**Selecting a crystal from crystals of space group P3m1 by its minimum direct gap**

Which of 12 crystals of space group P3m1 has a minimum direct gap of 2.55 eV, to within 0.08 eV? To answer this, the minimum direct gap is calculated candidate by candidate with LDA, using GPAW 26.7.0. All calculations start from crystal structures that had been relaxed beforehand with PBE. Already available for every candidate is the mean atomic mass, listed in the following table.

```
candidate   mean atomic mass (u)
ScAlGaN3                   30.61
Al3SbAs2                   58.76
Mg3HgS4                    50.22
LaSc2BiO6                  53.38
Mg4Te3Se                   69.87
Si5GeC6                    23.76
YGaN2                      46.66
Al3SbAsP                   51.43
Ga5InN6                    45.62
MgCd5Se3S3                 76.62
Mg8SeS7                    31.11
MgPbTeSe                  109.52
```

In earlier results for crystals of space group P3m1, those with a higher mean atomic mass have mostly shown a smaller minimum direct gap, and the selection of candidates relies on this.

As the first candidate we take Ga5InN6. Its minimum direct gap comes out at 0.72 eV. Since the result lies below the target, we turn to a crystal with a lower mean atomic mass, namely Si5GeC6 at 23.76 u. It gives 3.04 eV. From the last two results on a straight line, the target lies at about 28.38 u in mean atomic mass. The run on ScAlGaN3 (30.61 u) gives 1.95 eV. In total, three runs were carried out, and the search ends without locating the wanted crystal. From the trend in the results and the guiding rule, its mean atomic mass ought to lie between 23.76 u and 30.61 u, but the remaining candidates all fall outside this window. The nearest value found belongs to Si5GeC6 and amounts to 3.04 eV.